# Screening crystals that contain copper by mean nearest-neighbour distance

Which of 10 crystals that contain copper has a mean nearest-neighbour distance of 2.11 Å, to within 0.03 Å? The mean nearest-neighbour distance is calculated with TPSS in VASP, one candidate at a time.

The table lists the mean atomic mass of each candidate, which is already known.

```
candidate,structure,mean atomic mass (u)
Cu2O3,Pn-3m,35.02
CuSbF4,R-3m,43.55
Cu2AgAuPd2Sn2,Pm,110.27
Al4CuPt3,R3,94.59
CuAsF4,R-3m,35.74
Sr2Cu2SeSF2,P4mm,56.42
CuPF4,R-3m,28.42
La2CuO4,I4/mmm,57.91
CuBiF4,R-3m,58.09
ZrInCu2,Heusler,83.28
```

Earlier results for crystals that contain copper show that those with a higher mean atomic mass mostly have a larger mean nearest-neighbour distance. This guides the choice here, though the rule is drawn from crystals that contain copper only.

Starting with Sr2Cu2SeSF2, the result is 2.46 Å. Above the target, so the search moves to a lower mean atomic mass. Cu2O3, with 35.02 u, gives 2.02 Å. A straight line through the two latest results meets the target at a mean atomic mass of about 39.40 u. CuAsF4 (35.74 u) is the nearest still untried, and it gives 2.11 Å. Having found the crystal that meets the target, the search stops after three runs.